Calculations with PBE, run in CP2K, were used to find the strain along [0001] under uniaxial stress that brings the mean nearest-neighbour distance of TaAl5 (R-3c) to 2.765 Å, allowing a deviation of 0.001 Å. For this question the available runs cover 0, +0.75, +1.5 and +2.25 % only.

Starting at 0 %, the calculation gives 2.755 Å. The value so far is too low, and since stretching a crystal usually moves its atoms apart, the next setting to try is +1.5 %, which gives 2.774 Å.

A straight line through the last two runs reaches the target at about +0.79 %. The nearest available setting is +0.75 %, which gives 2.764 Å. This result lies within the tolerance, and the search ends.